Which of the crystals of space group R3m has the wanted density

This entry searches 17 crystals of space group R3m for one with a density of 3.56 g/cm³, within 0.20 g/cm³. Each candidate is calculated in turn with r2SCAN in the unnamed plane-wave code.

To guide the choice, the mean atomic mass is known for all candidates:

\begin{tabular}{lr}
\hline
candidate & mean atomic mass (u) \\
\hline
SnPb4TeSe4 & 139.10 \\
K2TaNbO6 & 44.80 \\
MgZnO2 & 30.42 \\
KNbO3 & 36.00 \\
Si3Sn & 50.74 \\
Ga2In2AsP3 & 67.12 \\
Ga2In2Sb3As & 101.16 \\
Si3Ge & 39.22 \\
Ga4InP5 & 54.86 \\
InGaZnO4 & 44.85 \\
BaPbO3 & 78.51 \\
VSiC2 & 25.76 \\
CuCSN & 30.41 \\
MgAl2O4 & 20.32 \\
CdHgS2 & 94.28 \\
Ga2In5Sb7 & 111.85 \\
LiGaO2 & 27.17 \\
\hline
\end{tabular}

For crystals of space group R3m, earlier results point to a simple pattern: the mean atomic mass and the density tend to rise together. A higher mean atomic mass mostly means a higher density, and the choice follows from that.

The first crystal calculated is KNbO3. Its density is 4.59 g/cm³.

That is above the target. Next comes MgAl2O4, with a lower mean atomic mass of 20.32 u, and it gives 3.60 g/cm³.

This is the crystal that was being looked for, so the search ends here.